# Tuning the minimum direct gap of AlBPN (P3m1) by pressure

The pressure is sought at which the minimum direct gap of AlBPN (P3m1) comes to 1.284 eV, to within 0.008 eV. Runs use WC with Quantum ESPRESSO 7.5. Calculations are available only at 0, 2, 4 and 8 GPa.

The first run, at 4 GPa, gives 1.325 eV. Too high so far. A second run at 8 GPa fixes the direction and gives 1.399 eV. The last two results, joined by a straight line, point to about 1.8 GPa. At 2 GPa, the nearest setting, the result is 1.284 eV. The result meets the target of 1.284 eV within the tolerance. The search is complete.